## Search over pressure for a target linear thermal expansion coefficient at 300 K of Al2Ru (Fddd)

Target: a linear thermal expansion coefficient at 300 K of 7.23 ×10⁻⁶/K for Al2Ru (Fddd), within 0.08 ×10⁻⁶/K. Parameter: pressure. Method: PBEsol in Quantum ESPRESSO. Runs are limited to 0, 2, 4 and 8 GPa.

Run 1 at 0 GPa gives 8.06 ×10⁻⁶/K. The first run used a setting at one end of the range, and its result was too high. Only settings on one side of it remain, so 4 GPa is run next. It gives 7.23 ×10⁻⁶/K. The result is within the tolerance, so no further runs are needed. Total: two runs.